The question addressed here is which of 13 crystals of space group C2/m that contain sulfur has a volume per atom of 28.09 Å³, within 0.50 Å³. The volume per atom is calculated with PBE in VASP, one candidate at a time.

The known mean atomic masses of the candidates are listed in the table below.

```
candidate   mean atomic mass (u)
AgAu3S2                    127.1
Rb2LaLuS4                   76.6
Ba4NbSbS8                   72.9
K2LaLuS4                    65.0
Ge6Te3Se2S                  84.0
ZnTl2SiS4                   78.8
Pb6Se5S                    139.2
Mg4ZnS5                     32.3
Cs2LaLuS4                   88.5
Sb4Te3S3                    96.6
MgBe2Pb2S5                  61.7
Na2LaLuS4                   61.0
Li5TaS5                     34.2
```

For crystals of space group C2/m that contain sulfur, earlier results indicate that the volume per atom is mostly larger where the mean atomic mass is higher. The choice of the next candidate follows this. The first candidate is Li5TaS5, whose volume per atom comes out as 18.33 Å³. The result lies below the target. Moving to a higher mean atomic mass, the next candidate is Cs2LaLuS4, at 88.5 u, and it gives 30.57 Å³. A straight line through the last two results puts the target at a mean atomic mass of about 77.5 u. Of those left, Rb2LaLuS4 comes nearest (76.6 u), and it gives 28.77 Å³. A straight line through the last two results puts the target at a mean atomic mass of about 72.1 u. Ba4NbSbS8 comes nearest among those left, at 72.9 u. It gives 28.30 Å³. This crystal is therefore the one sought, and the search ends.